At what biaxial strain in the (0001) plane does the volume per atom of NbMoN2 (P-6m2) come to 9.987 Å³ (within 0.030 Å³)? To find out, we ran PBEsol calculations in VASP. The available settings are -2, -1, 0, +1 and +2 %, and no others can be run.

We start at +1 % and get 10.275 Å³. So far the result is too high. The physics helps here: stretching a crystal usually gives it more volume. Following that, we go to -1 %, which gives 10.007 Å³. The target of 9.987 Å³ is met within the tolerance, and the search ends here.